# Determination of the biaxial strain in the (0001) plane yielding a specified volume per atom for Si3Sn (P3m1)

For Si3Sn (P3m1), the biaxial strain in the (0001) plane that brings the volume per atom to 24.26 Å³ within 0.08 Å³ was sought through calculations with r2SCAN in GPAW. Only the values -2, -1, 0, +1 and +2 % can be sampled in the calculations.

At 0 %, the first calculation yielded 23.50 Å³. The result up to this point was too low. This, together with the fact that stretching a crystal usually gives it more volume, led to +1 % being calculated next, and 23.90 Å³ was obtained.

By a linear estimate, the target is reached at about +1.9 %. The run at the nearest setting, +2 %, yielded 24.31 Å³. As this falls within the tolerance, no further settings were examined.